There are 12 crystals of four elements to choose from. We want one with a band gap of 3.082 eV, give or take 0.100 eV. We calculate one candidate at a time with r2SCAN+rVV10 in VASP. The crystal structures were relaxed with PBE before these calculations. The following table lists the mean atomic mass of the candidates, which is already known.

\begin{tabular}{lr}
\hline
candidate & mean atomic mass (u) \\
\hline
ZrHfWN3 (P3m1) & 83 \\
Sr2ZrTiO6 (P4mm) & 41 \\
LiGeBO4 (I-4) & 22 \\
Al3Co2CuW2 (Pmmm) & 79 \\
SrCaTi2O6 (P4/mmm) & 32 \\
AlIn5Sb4P2 (P3m1) & 96 \\
HfNbPb2O6 (P4/mmm) & 78 \\
SrLuCuS3 (Cmcm) & 70 \\
SiGeSn2S8 (C2) & 50 \\
BaSrTi2O6 (Pm) & 42 \\
CdSi2SnO7 (C2) & 36 \\
CdNi2Au2Ge (P-6m2) & 116 \\
\hline
\end{tabular}

Earlier results for crystals of four elements show a trend. Those with a higher mean atomic mass mostly have a smaller band gap. I used this to choose the next candidate. Our first candidate is SrLuCuS3, with a calculated band gap of 1.571 eV. This is too low. So we pick a crystal with a lower mean atomic mass: Sr2ZrTiO6, with 41 u. It gives 2.259 eV. Since the result is too low, we look for a lower mean atomic mass. LiGeBO4 has 22 u. Its result is 5.118 eV. Fitting a straight line to the last two results, we expect the target at a mean atomic mass of about 36 u. The best match left is CdSi2SnO7, with 36 u. This gives 3.146 eV. This result is within the tolerance, so the search is over. This is the crystal we wanted.